### Search over share of Cd replaced by Zn for a chosen volume per atom of CdHgTeS (R3m)

At which share of Cd replaced by Zn does the volume per atom of CdHgTeS (R3m) come to 27.40 Å³, within 0.10 Å³? Calculations with Stillinger-Weber in LAMMPS answer this. No values are stored for settings other than 0, 33.3, 66.7 and 100 %.

The first run, at 0 %, gives 29.13 Å³.

A first run at the edge of the range gave a value that was too high. Because settings remain on one side only, 66.7 % is tried next. It gives 27.43 Å³. Since this lies within the tolerance of the target, no further runs are needed.